Finding the biaxial strain in the (0001) plane that gives MoSe2 (P6_3/mmc) the wanted mean nearest-neighbour distance

Here we search for the biaxial strain in the (0001) plane that gives MoSe2 (P6_3/mmc) a mean nearest-neighbour distance of 2.530 Å, within 0.001 Å. Each run is a calculation with r2SCAN+D3(BJ) in the unnamed plane-wave code. We can only run the calculations at the following settings: -1.5, -0.75, 0, +0.75 and +1.5 %. Values in between are not available.

The calculation at 0 % comes first and gives 2.525 Å. Our result is too low, so we need to move the setting. We know that stretching a crystal usually moves its atoms apart. That points us to +1.5 %, which gives 2.536 Å.

With a straight line through the two latest results, we expect the target near +0.68 %. The nearest setting we have is +0.75 %, and there we get 2.530 Å. That is close enough to the target of 2.530 Å, so the search stops here after three runs.